In this example we want to find the share of As replaced by Sb at which the band gap of Al4As3P (Pmm2) comes to 1.002 eV, within 0.006 eV. We answer this with calculations using r2SCAN in VASP. Only 0, 33.3, 66.7 and 100 % are available as settings for the runs, and any answer must be chosen from among them.

To get started, we calculate at 100 % and obtain 0.922 eV.

Since the first run sat at the edge of the available settings and its value was too low, all remaining candidates lie on one side. Of these, 33.3 % comes next, and it gives 1.005 eV.

The result lies within the tolerance, which means the search is finished. Reaching 1.002 eV took two runs.